**Energy above the undeformed crystal of AlN (zinc blende) as a function of biaxial strain in the plane normal to [001]**

The task for AlN (zinc blende) is to find the biaxial strain in the plane normal to [001] that brings its energy above the undeformed crystal to 4.3 meV/atom, within 0.8 meV/atom, using r2SCAN calculations in the unnamed code. Runs can be done at +0.5, +1, +1.5, +2, +2.5 and +3 % only.

The search starts at +1 %, which gives 1.9 meV/atom.

With the value too low and the fact that the energy rises as the crystal is deformed further, +2 % is the next setting to run. It yields 7.3 meV/atom.

The target lies between the results at +1 % and +2 %, so the next run is at +1.5 %, between the two. It gives 4.2 meV/atom.

That is within tolerance, so the search stops here.